### Searching crystals of space group P-62m for a target minimum direct gap

Goal: find, among 14 crystals of space group P-62m, a crystal whose minimum direct gap is 2.14 eV within 0.10 eV. Calculations use r2SCAN in VASP 6.6.1, one candidate at a time.

Candidates and their known mean atomic mass:

```
candidate  mean atomic mass (u)
K5NaTe3                   66.81
Ca2PH3O6                  17.51
KS                        35.58
Mg2SnF6                   31.26
Mg4PCl5                   30.54
Ba2H3NO6                  32.31
K5CuS3                    39.47
Na5AgTe3                  67.29
K5AgTe3                   76.24
NaS                       27.52
Mg4PI5                    76.27
Rb5AgTe3                 102.00
Li5AgTe3                  58.37
K5AgSe3                   60.03
```

For crystals of space group P-62m, past results show a higher mean atomic mass usually together with a smaller minimum direct gap. Candidates are picked accordingly.

Mg2SnF6 is calculated first and gives 4.59 eV. Above target, so the next pick is Rb5AgTe3, whose mean atomic mass, 102.00 u, is higher. Result: 1.49 eV. Below target, so the next pick is Mg4PI5, whose mean atomic mass, 76.27 u, is lower. Result: 1.99 eV. The linear estimate from the last two results is a mean atomic mass of about 68.55 u. Of the crystals left, Na5AgTe3, at 67.29 u, is nearest, and it gives 1.23 eV. This goes the wrong way, with Na5AgTe3 further from the target than the previous candidate. More than mean atomic mass matters here, and the search carries on. With the value too low, KS comes next for its lower mean atomic mass of 35.58 u, and it gives 2.17 eV. Close enough to 2.14 eV. This crystal is the one, found after five runs.